## Which biaxial strain in the (110) plane gives InP (zinc blende) the wanted mean nearest-neighbour distance

Question: which biaxial strain in the (110) plane brings the mean nearest-neighbour distance of InP (zinc blende) to 2.503 Å, within 0.002 Å? Method: LDA in SIESTA. Only -2.25, -1.5, -0.75 and 0 % can be used as settings.

The first run, at 0 %, gives 2.536 Å. The last result was too high. The choice of the next setting follows from the fact that stretching a crystal usually moves its atoms apart. That setting is −1.5 %. It yields 2.514 Å. A straight line through the last two runs reaches the target at about −2.25 %. The nearest available setting is −2.25 %. It gives 2.504 Å. The result meets the target within the tolerance. No further runs are needed.

All runs described above are listed below in the order they were made.

```
strain (%)  mean nearest-neighbour distance (Å)
0                                         2.536
−1.5                                      2.514
−2.25                                     2.504
```